## The share of Li replaced by Mg required for a set lattice parameter a in LiAlO2 (P4_12_12)

For LiAlO2 (P4_12_12), the lattice parameter a depends on the share of Li replaced by Mg. Using r2SCAN+D4 in the unnamed plane-wave code, we search for the share of Li replaced by Mg that gives 5.146 Å, within 0.006 Å. Consider only 0, 6.25, 12.5 and 25 %, since runs at any other setting are not possible here.

At 25 %, the calculation yields 5.255 Å. At the outermost setting the value is too high. The remaining candidates all lie on one side, and the next is 12.5 %. This run gives 5.201 Å. The last step went the right way but not far enough. The next run is at 6.25 %, further on, and gives 5.172 Å. Drawing a straight line through the last two results puts the target near 0.6 %. The closest setting available is 0 %. It gives 5.143 Å. This meets the target of 5.146 Å within the tolerance. The search ends after four runs.